The aim here is to find the pressure at which the maximum zone-centre phonon frequency without LO shift of Zn2InCuSe4 (I-42m) comes to 230.14 cm⁻¹, within 0.60 cm⁻¹. Each step is a PET-MAD-S 1.6+D3(BJ) calculation run in UPET. Calculations are available only at 0, 0.5, 1, 1.5 and 2 GPa, so the answer has to be one of these settings.

We begin at 0 GPa and obtain 220.88 cm⁻¹.

The first run used a setting at the end of the available range, and its result was too low. Only settings on one side therefore remain, and the next to try is 0.5 GPa, which gives 224.01 cm⁻¹.

A straight line through the last two runs reaches the target at about 1.48 GPa. The nearest available setting is 1.5 GPa, which gives 230.11 cm⁻¹.

The result is therefore acceptable and no further runs are needed.